This report covers a search for the shear strain between [1-100] and [0001] that gives Ga3AsP2 (P3m1) a minimum direct gap of 2.010 eV within 0.009 eV, based on HSE06@PBE calculations in GPAW. The crystal structures were relaxed with PBEsol beforehand. Runs can only be made at the following settings: 0, +1.8, +3.6 and +5.4 %.

At +5.4 %, the first calculation yields 1.930 eV. With +1.8 %, the next run gives 2.077 eV. This follows from the first run, which used the outermost setting and returned a value that was too low, so only one side of the range was left to search. A straight line through the two latest points meets the target near +3.4 %, so +3.6 % is chosen. Result: 2.013 eV. That meets the target of 2.010 eV within the set tolerance, so no further runs are needed.